This search looks for the pressure at which the lattice parameter a of Al2GaIn4P7 (R3m) equals 4.06 Å, with a tolerance of 0.01 Å. The calculations are done with PBE in SIESTA. Results can be obtained at 0, 0.5, 1 and 2 GPa, but not at intermediate settings.

Starting at 0 GPa, the calculation returns 4.10 Å. The value so far is too high. Since pressure usually shortens the lattice parameters, the next setting is 0.5 GPa. It gives 4.09 Å. A straight line through the last two runs reaches the target at about 2.00 GPa. The nearest available setting is 2 GPa, which gives 4.06 Å. The search ends here, after three runs. The result is within the tolerance.